Which of 10 crystals of space group P-3m1 has a band gap of 1.0 eV, within 0.2 eV? To answer this, the band gap is computed with PBE+D3(BJ), using GPAW, for one candidate at a time. All structures had first been relaxed using PBEsol, and these calculations start from the relaxed geometries.

Each candidate's mean atomic mass is known beforehand and appears in the following table.

```json
[
  {"candidate": "Cu3AuSn4", "mean atomic mass (u)": 107.81},
  {"candidate": "Ca2NF", "mean atomic mass (u)": 28.29},
  {"candidate": "Au3Bi2", "mean atomic mass (u)": 201.77},
  {"candidate": "AlGa2Bi3", "mean atomic mass (u)": 132.23},
  {"candidate": "Sr2MgH6", "mean atomic mass (u)": 22.84},
  {"candidate": "LiSbTe2", "mean atomic mass (u)": 95.97},
  {"candidate": "BaAg2S2", "mean atomic mass (u)": 83.44},
  {"candidate": "La2O3", "mean atomic mass (u)": 65.16},
  {"candidate": "SrAl2Si2", "mean atomic mass (u)": 39.55},
  {"candidate": "BaCa2F6", "mean atomic mass (u)": 36.83}
]
```

Earlier results for crystals of space group P-3m1 indicate that the mean atomic mass and the band gap mostly move in opposite directions. Candidates with a higher mean atomic mass are therefore expected to have a smaller band gap.

Starting with Au3Bi2, the search obtains a band gap of 0.0 eV. Because the last result is too low, the search moves to a crystal with a lower mean atomic mass, namely AlGa2Bi3 (132.23 u). The result is 0.0 eV. The result lies below the target, so the search turns to Cu3AuSn4, whose mean atomic mass of 107.81 u is lower. Its calculated value is 0.0 eV. Since the result is below the target, a crystal with a lower mean atomic mass is chosen next. This is BaAg2S2, whose mean atomic mass is 83.44 u, and its result is 0.9 eV. That result is within the tolerance, so this is the crystal that was sought.